**Crystals that contain oxygen with a chosen density**

We search 14 crystals that contain oxygen for a density of 10.6 g/cm³, within 0.4 g/cm³. The calculations use PBE in VASP. One candidate is done at a time. For each candidate the mean atomic mass is available in advance:

```
candidate	mean atomic mass (u)
In7O (Fm-3m)	102.47
Mg3O2 (R32)	20.98
La2NbO3 (R-3m)	69.79
La2Y2O (I4mm)	94.33
K3TaO3 (P-1)	49.46
Li3O (Fdd2)	9.20
Mg3S2O (Ama2)	25.51
Sn2TeO3 (P6mm)	68.84
SiO2 (P-42_1m)	20.03
Os2O (P6_3/mmc)	132.15
Ho2O (I4/mcm)	115.29
CdO2 (fluorite)	48.14
Zn2BeO3 (P-6m2)	31.29
TaHO2 (P6_3/mmc)	53.49
```

Earlier data on crystals that contain oxygen help here. Those with a higher mean atomic mass tend to have a higher density. So the mean atomic mass points to the next candidate.

The first candidate is K3TaO3. Its density comes out at 3.6 g/cm³.

Too low. Next comes a crystal with a higher mean atomic mass, Ho2O (115.29 u). Result: 10.6 g/cm³.

This is the crystal that was sought.